At which share of In replaced by Ga does the density of InP (zinc blende) come to 3.941 g/cm³, within 0.030 g/cm³? Calculations with PBE in GPAW answer the question. A run is possible at 0, 25, 50, 75 and 100 %, and at no setting in between or beyond.

Starting at 25 %, the calculation gives 4.469 g/cm³. The result exceeds the target. To learn which way to move, we add a run at 50 % and get 4.316 g/cm³.

That step points the right way but falls short, so we go further, to 100 %, which yields 3.925 g/cm³. The result is close enough to the target, and no further run is needed.

Here, in chronological order, are all the runs covered above.

```
share replaced (%)  density (g/cm³)
25                            4.469
50                            4.316
100                           3.925
```